### CrB (Cmcm): adjusting strain along [010] under uniaxial stress to reach a given transverse strain

The task in this entry is to find the strain along [010] under uniaxial stress at which the transverse strain of CrB (Cmcm) comes to 0.21 %, with a tolerance of 0.05 %. I use PBEsol in SIESTA. Only the settings -2, -1, +1 and +2 % are open to calculation.

A first calculation at +1 % yields −0.23 %. So far the result is too low. It is known that a crystal that is stretched in one direction usually shrinks across it. This points me to −2 %, and that run gives 0.48 %. On a straight line through the last two runs the target lies at about −0.9 %, so I go to −1 %, the nearest setting on offer. It gives 0.24 %. The result falls inside the tolerance, and I stop the search at this point.